Task: set the strain along [111] under uniaxial stress so that the minimum direct gap of Al4Sb3P (P-43m) is 1.541 eV, within 0.009 eV. Method: GLLB-SC. Program: GPAW 26.7.0. Before these calculations, the structures had been relaxed with PBEsol. The choice of setting is limited to 0, +1, +2 and +3 %.

At 0 %, the first run gives 1.724 eV. Run 1 was at an end of the available range. The value was too high. The search continues on the one remaining side. Setting +2 % gives 1.604 eV. The last two runs define a straight line. It meets the target near +3.1 %. The closest setting is +3 %, which gives 1.536 eV. This lies within the tolerance. The search is complete after three runs.

Each run described above appears in the table, in the order in which it was made.

| strain (%) | minimum direct gap (eV) |
|---|---|
| 0 | 1.724 |
| 2 | 1.604 |
| 3 | 1.536 |